Which of the crystals of three elements has the desired volume per atom?

Our goal is a volume per atom of 22.8 Å³, within 0.7 Å³, and the candidates are 8 crystals of three elements. Each is calculated separately with PBE+D3 using GPAW 26.7.0.

The following table gives the known mean atomic mass of each candidate.

\begin{tabular}{lrr}
\hline
candidate & structure & mean atomic mass (u) \\
\hline
AlIn3N4 & P-43m & 53.43 \\
CsGeI3 & R3m & 117.25 \\
ZnCdTe2 & P3m1 & 108.25 \\
ZnCdSe2 & P3m1 & 83.93 \\
Ga2AsP & P2/m & 61.34 \\
Hg2TeSe & P-4m2 & 151.94 \\
Mg3ZnO4 & Pm-3m & 25.29 \\
GaInS3 & R32 & 56.14 \\
\hline
\end{tabular}

Since earlier results for crystals of three elements show that a higher mean atomic mass mostly goes with a larger volume per atom, the mean atomic mass of each candidate serves as a guide in choosing which one to try. For the first candidate, ZnCdSe2, the volume per atom is found to be 25.4 Å³. Since the value lies above the target, we turn to a crystal with a lower mean atomic mass, namely Ga2AsP with 61.34 u, and obtain 22.4 Å³. Because this result meets the target of 22.8 Å³ within the tolerance, this crystal is the one the search was after.